There are 14 crystals that contain aluminium to choose from, and the goal is a band gap of 2.179 eV within 0.200 eV. Candidates are calculated in turn with HSE06@PBE in GPAW 26.7.0. The crystal structures were relaxed with PBEsol beforehand, and these calculations use those geometries. Here is the mean atomic mass for all candidates, which was known beforehand.

```
candidate    structure  mean atomic mass (u)
Al4SiSnO10        Amm2                  25.9
Al4Sb3As          P3m1                  68.5
Al3GaF12         Im-3m                  23.7
AlB3P4           P-43m                  22.9
Al3In2BN6           Cm                  33.8
AlGa2Sb2As        P3m1                  80.8
Al4GaInN6         P3m1                  31.4
Al2GaInS6           Cm                  43.1
Al2In2SbAs3         C2                  78.8
AlGa2N3         Cmc2_1                  34.7
Al2SiSnO6           R3                  29.7
AlInB3N5            Cm                  24.4
AlGaIn5BP8          Pm                  58.1
AlInS3            C2/m                  47.6
```

Earlier results for crystals that contain aluminium show that those with a higher mean atomic mass mostly have a smaller band gap. That guides the choice of the next candidate.

1. For Al4SiSnO10, the first candidate, the result is 5.527 eV.
2. That is too high, so the next pick has a higher mean atomic mass: AlGaIn5BP8, with 58.1 u. It gives 1.143 eV.
3. Linearly, the last two results point to a mean atomic mass near 50.5 u. The next candidate is AlInS3, whose mean atomic mass of 47.6 u is nearest, and it gives 2.057 eV.

The value is acceptably close to 2.179 eV, which makes this crystal the answer.